Ga4In2As5P (Pm): finding the biaxial strain in the (001) plane that gives a chosen minimum direct gap

For Ga4In2As5P (Pm) I wanted the biaxial strain in the (001) plane at which the minimum direct gap reaches 0.49 eV, within 0.02 eV. I searched for it with LAK calculations in VASP. All structures come from an earlier relaxation with PBE, and I used them as they were. The available settings are 0, +0.8, +1.6 and +2.4 %. No runs are possible between or beyond these values.

The first run, at 0 %, gave 0.79 eV.
My first run used a setting at one end of the available range, and its value was already too high. That left only the settings on one side, so I ran +1.6 % next, which gave 0.61 eV.
A straight line through the last two runs reaches the target at about +2.67 %. The nearest setting available is +2.4 %, and it gave 0.49 eV.
Since this lies within the tolerance, no further runs were needed. The search took three runs in total.